Out of 10 crystals that contain iodine, we want the one with an elastic constant C11 of 43 GPa, within 1 GPa. Calculations use optB88-vdW in CP2K 2026.2 and treat one candidate at a time. The mean nearest-neighbour distance of every candidate is already known from previous calculations. The values are collected here:

```
candidate         mean nearest-neighbour distance (Å)
Cs2SnI6 (Fm-3m)                                3.2191
BaIBr (P3m1)                                   3.3153
Cs2HfI6 (Fm-3m)                                3.1467
AuI (P4_2/ncm)                                 2.7088
Ge3I4Br2 (P-3m1)                               3.0112
Ge3I5Br (P3m1)                                 3.0349
SrIBr (P3m1)                                   3.1501
Cs2PtI6 (Fm-3m)                                3.0403
CsRbICl (P4mm)                                 3.4750
CdIBr (P3m1)                                   2.9143
```

Previous results for crystals that contain iodine indicate that the elastic constant C11 is mostly lower when the mean nearest-neighbour distance is larger. That helps us choose among the candidates. Starting with CsRbICl, we find an elastic constant C11 of 22 GPa. The result is below target, so Ge3I4Br2, with a smaller mean nearest-neighbour distance of 3.0112 Å, is next. It gives 39 GPa. A straight line through the last two results puts the target at a mean nearest-neighbour distance of about 2.9021 Å. Of the crystals left, CdIBr comes nearest (2.9143 Å), and it gives 44 GPa. So this is the crystal we were looking for.